Using PBEsol in CP2K, we vary the strain along [010] under uniaxial stress for TaNbP2 (Imm2) until its transverse strain comes to 0.234 %, within 0.030 %. Runs are possible only at the following settings: -1, -0.5, +0.5 and +1 %.

At −0.5 %, the first result is 0.159 %. Our value is too low. It is known that a crystal that is stretched in one direction usually shrinks across it. Following that, we try −1 % and obtain 0.328 %. The search stops without a setting that hits 0.234 % within the tolerance. The results for the neighbouring settings −1 % and −0.5 % bracket the target, and −0.5 % is the closer of the two, at 0.159 %. A linear estimate places the target at roughly −0.72 %.